Which of the crystals of four elements has the wanted c-axis phonon-limited resistivity at 300 K

I wanted one of 9 crystals of four elements with a c-axis phonon-limited resistivity at 300 K of 16.6 μΩ cm, within 1.0 μΩ cm. The candidates were calculated one by one with PBEsol in the unnamed plane-wave code.

These are the Drude plasma energy values from earlier calculations, one per candidate:

<table>
<tr><th>candidate</th><th>structure</th><th>Drude plasma energy (eV)</th></tr>
<tr><td>SrMg2AlIn</td><td>I4mm</td><td>4.80</td></tr>
<tr><td>HfTaCN</td><td>P4/mmm</td><td>7.99</td></tr>
<tr><td>Zr2Ti2SiGe</td><td>P4mm</td><td>3.54</td></tr>
<tr><td>YNi2B2C</td><td>I4/mmm</td><td>4.58</td></tr>
<tr><td>BaAl2AuGe</td><td>I4mm</td><td>3.77</td></tr>
<tr><td>TaAlCoIr</td><td>P4mm</td><td>5.45</td></tr>
<tr><td>SrCuAuGe2</td><td>I-4m2</td><td>5.68</td></tr>
<tr><td>ZrNbCN</td><td>R3m</td><td>6.33</td></tr>
<tr><td>Zr2HfCN2</td><td>P-3m1</td><td>6.81</td></tr>
</table>

Among crystals of four elements, the earlier data show Drude plasma energy and c-axis phonon-limited resistivity at 300 K mostly moving in opposite directions: a higher Drude plasma energy usually means a lower c-axis phonon-limited resistivity at 300 K. The choice of candidates follows that.

The first calculation is for SrCuAuGe2. It gives 11.3 μΩ cm.

That's below the target. Next is TaAlCoIr, whose Drude plasma energy is lower at 5.45 eV, and it gives 12.2 μΩ cm.

Too low means going to a lower Drude plasma energy. For SrMg2AlIn (Drude plasma energy 4.80 eV) the result is 16.7 μΩ cm.

This crystal fits 16.6 μΩ cm, which means the search is over after three runs.